The aim was to find the biaxial strain in the (001) plane for which the density of states near the Fermi level of NbTeF2 (P4/mmm) equals 0.62 states/eV per atom within 0.01 states/eV per atom. All runs used r2SCAN in VASP. Calculations are available only at the following settings: 0, +1.2, +2.4 and +3.6 %.

At 0 %, the calculation gives 0.59 states/eV per atom. The first run used the extreme setting and returned a value that was too low. This left settings on a single side of it, of which +2.4 % was tried next. The result was 0.65 states/eV per atom. The straight line through the last two points meets the target at roughly +1.2 %. We therefore ran +1.2 %, the nearest available setting, and obtained 0.62 states/eV per atom. The tolerance is thus satisfied, and the search terminates after three runs.